**Target electronic permittivity of AgCl (rock salt): determination of the pressure**

Calculations with PBE+D3(BJ) in VASP determine the pressure at which the electronic permittivity of AgCl (rock salt) comes to 5.235, within 0.020. The accessible settings are limited to 0, 2, 4, 6 and 8 GPa.

The search begins at 0 GPa, giving 5.119.

The first run used an extreme setting and gave a value that is too low, which leaves settings on one side only. The next is 2 GPa, giving 5.242.

This meets the target within the tolerance, and no further runs are needed.